Which of 14 crystals of space group Cmmm comes to an effective hole mass of 1.108 mₑ, within 0.080 mₑ, was determined through successive PBEsol calculations in GPAW, one candidate per run.

The candidates and their band gap, as known from earlier calculations, are set out below.

\begin{tabular}{lr}
\hline
candidate & band gap (eV) \\
\hline
Cs2SnPbBr3Cl3 & 0.686 \\
MgNiF4 & 1.263 \\
YTaO4 & 2.695 \\
CsRbPt3S4 & 1.437 \\
Ge3CO8 & 0.742 \\
KAl2TlH8 & 1.221 \\
Mg4TeSeS2 & 0.989 \\
Sr3ZrSn2O9 & 2.628 \\
BaSrHf2O6 & 3.511 \\
Ba3Ti2PbO9 & 1.524 \\
YScAl2N4 & 0.683 \\
TaSbO4 & 0.752 \\
MgZnH2F2 & 0.850 \\
TlBiI4 & 0.735 \\
\hline
\end{tabular}

Earlier results for crystals of space group Cmmm show that those with a larger band gap mostly have a larger effective hole mass, and this trend guided the choice.

Starting with KAl2TlH8, the calculation gives an effective hole mass of 0.313 mₑ. As the value is below the target, Ba3Ti2PbO9 is chosen next for its larger band gap of 1.524 eV, and it gives 1.272 mₑ. A linear estimate from the two latest results places the target near a band gap of 1.472 eV. The nearest remaining crystal is CsRbPt3S4 (1.437 eV), which yields 1.148 mₑ. This crystal is therefore the one that was sought, and the search ended there.